The aim is to find, among 8 crystals of space group P4/mmm that contain molybdenum, a crystal whose density of states near the Fermi level is 0.398 states/eV per atom within 0.020 states/eV per atom. We use rSCAN in GPAW and calculate one candidate at a time. The crystal structures were relaxed beforehand with r2SCAN. For guidance, the table below gives the known mean atomic mass of each candidate.

| candidate | mean atomic mass (u) |
|---|---|
| TaAl5CuMo | 59.4 |
| TiMo5 | 87.9 |
| AlCu2Mo3 | 73.7 |
| HfNbRu2Mo4 | 107.2 |
| HfNbW2Mo4 | 127.9 |
| HfTa2NbMo4 | 127.1 |
| NbMo5 | 95.4 |
| TaMo5 | 110.1 |

The choice is guided by a trend seen in earlier results for crystals of space group P4/mmm that contain molybdenum: a higher mean atomic mass mostly means a higher density of states near the Fermi level. Our first choice is HfTa2NbMo4, with a result of 0.944 states/eV per atom. Since the value is too high, we move to AlCu2Mo3, which has a lower mean atomic mass (73.7 u). The result is 0.558 states/eV per atom. Too high, so we pick a lower mean atomic mass. For TaAl5CuMo, with 59.4 u, we get 0.385 states/eV per atom. So this is the crystal that matches the target of 0.398 states/eV per atom, and the search ends.